Finding the share of S replaced by Te that gives Zr2Hf2Se3S5 (single layer) a wanted work function

At which share of S replaced by Te does Zr2Hf2Se3S5 (single layer) have a work function of 5.108 eV, within 0.008 eV? To find out, we run PBEsol calculations in GPAW at several settings. Here the available settings are 20, 60, 80 and 100 %, and results exist for no others.

We begin at 20 % and obtain 5.129 eV. We started at one end of the available settings, and the value there is too high. Only the settings on the opposite side can help, so the next run uses 80 % and yields 5.028 eV.

The results at 20 % and 80 % lie on either side of the target. A run at 60 %, between these settings, gives 5.108 eV. Since this lies within the tolerance of the target value, we stop here, having made three runs in total.